We searched for the pressure that gave AlB3As4 (Imm2) a mean nearest-neighbour distance of 2.0660 Å, within 0.0010 Å. The calculations used r2SCAN+D3(BJ) in VASP. The answer had to come from runs at 0, 1.5, 3 and 4.5 GPa. Those were the only settings allowed.

The search began at 0 GPa, which gave 2.0810 Å. So far the result was too high. It is known that pressure usually brings the atoms closer together. That pointed to 1.5 GPa as the next setting. The run gave 2.0737 Å.

Fitting a straight line to the last two points gave about 3.1 GPa. At 3 GPa, the nearest available setting, the value was 2.0665 Å. This lay within the tolerance of the target, so we stopped.